A survey of crystals of space group Cm for a target mean nearest-neighbour distance

There are 11 crystals of space group Cm to choose from, and the aim is a mean nearest-neighbour distance of 2.053 Å, within 0.030 Å. Each candidate's mean nearest-neighbour distance is computed separately at the PBEsol level in VASP. The table below gives the mean atomic mass of each candidate, which is known in advance.

| candidate | mean atomic mass (u) |
|---|---|
| YSc4AlInN7 | 36.3 |
| TaAl7CuMo2 | 56.8 |
| Al3Ga3SbAs3P2 | 58.2 |
| Mg2TeS | 52.1 |
| CuAu2Sn3 | 135.6 |
| Mg4Te2SeS | 57.9 |
| Cd6TeSe3S2 | 91.9 |
| Y2Sc2Al3N7 | 31.9 |
| GeSn3O8 | 46.4 |
| ZrTiSnPb3O9 | 68.2 |
| In2Te3 | 122.5 |

Which candidate to try is decided with reference to crystals of space group Cm, for which earlier work shows that a higher mean atomic mass is mostly accompanied by a larger mean nearest-neighbour distance.

For Mg4Te2SeS, the first crystal calculated, the mean nearest-neighbour distance is 2.567 Å.

This is too high, so a crystal with a lower mean atomic mass is taken next: Y2Sc2Al3N7, whose mean atomic mass is 31.9 u. It gives 2.032 Å.

As the value lies within the tolerance of the target, this crystal is the one sought, found after two runs.